### Determination of the strain along [001] under uniaxial stress at which YTlBr4 (Cmmm) attains a target band gap

The aim was to find the strain along [001] under uniaxial stress for which the band gap of YTlBr4 (Cmmm) equals 3.173 eV to within 0.005 eV. To this end, MS2 calculations were run with VASP. Structural relaxation had been performed with PBEsol before the calculations reported here. The accessible settings are restricted to 0, +0.75, +1.5 and +2.25 %, and no runs are possible at any other value.

The search was started at 0 %. The result was 3.139 eV. A value below the target was obtained in the first run, which used a setting at one end of the range. The search is therefore continued on the one remaining side, with +1.5 %. The result is 3.208 eV.

A linear estimate from the two most recent runs gives about +0.74 %. Since +0.75 % is the nearest available setting, it was used. The result was 3.174 eV. The tolerance is met, and the search is concluded with three runs in total.